Suppose we need the maximum atomic spin moment of BiFeO3 (R3m) to be 3.12 μB, to within 0.03 μB. At which pressure does that happen? Calculations with r2SCAN in VASP 6.6.1 can tell us. For the geometry, the structures were taken as relaxed earlier with PBEsol. In this tutorial, the only settings we can run are 0, 4, 8, 12 and 16 GPa.

Our first try is at 0 GPa, and it gives 3.78 μB. Because we started at an extreme setting and the result was too high, there is only one direction left to go. Next comes 8 GPa, which gives 3.36 μB.

Next, we draw a straight line through the last two points. It meets the target near 12.6 GPa, so we run at 12 GPa, the closest setting, and get 3.24 μB. Using a straight line through the two latest results, the estimate is about 16.0 GPa. The closest setting we can use is 16 GPa, and it yields 3.11 μB. This meets the target of 3.12 μB: at 16 GPa, the result is 3.11 μB, found after four runs in total.

Here is a summary of all the runs, arranged in the order in which they were performed.

```
pressure (GPa)  max. spin moment of an atom (μB)
0                                           3.78
8                                           3.36
12                                          3.24
16                                          3.11
```